# Finding the biaxial strain in the (0001) plane that gives LiAlO2 (R-3m) a chosen density

This section determines the biaxial strain in the (0001) plane that brings the density of LiAlO2 (R-3m) to 3.485 g/cm³ within 0.009 g/cm³. The calculations use PBE+D3(BJ) in Quantum ESPRESSO 7.5. We can run the calculation only at -1, 0, +1 and +2 %.

We begin at +2 % and obtain 3.302 g/cm³. So far the value is too low. Given that stretching a crystal usually lowers its density, the search turns to 0 %, where the calculation yields 3.419 g/cm³. Drawing a straight line through the last two results, we expect the target at about -1.1 %. The nearest setting we can use is -1 %, which yields 3.480 g/cm³. This lies within the tolerance, and the search ends after three runs.